I searched for the share of N replaced by As that gives InAlN2 (P3m1) a volume per atom of 26.19 Å³, accepting a deviation of 0.70 Å³. All runs used PET-OMat-S with UPET. Please keep in mind that only 0, 12.5, 75 and 100 % can be computed. Intermediate settings are not accessible.

At 0 %, the calculation gives 13.25 Å³. Since the starting point was an extreme setting and the result was too low, the search can only move in one direction. The next candidate is 75 %, and it yields 22.83 Å³.

The direction was correct but the step too short, so I went on to 100 %, which gave 26.45 Å³. That is close enough to the target of 26.19 Å³, and the search concludes after three runs.